Calculations with revPBE+D3(BJ) in CP2K are used to find the share of Br replaced by Cl that brings the mean nearest-neighbour distance of CsLiBr2 (P4/nmm) to 2.690 Å, within 0.008 Å. Calculations can be done at 0, 25, 50, 75 and 100 % and at no other setting.

The first run, at 50 %, gives 2.714 Å. The value is too high. Since a single run does not show the direction, a second one follows at 75 % and gives 2.710 Å. The last step went the right way but not far enough, so the next run is at 100 %, further on. It gives 2.690 Å. This is within the tolerance, and the search ends.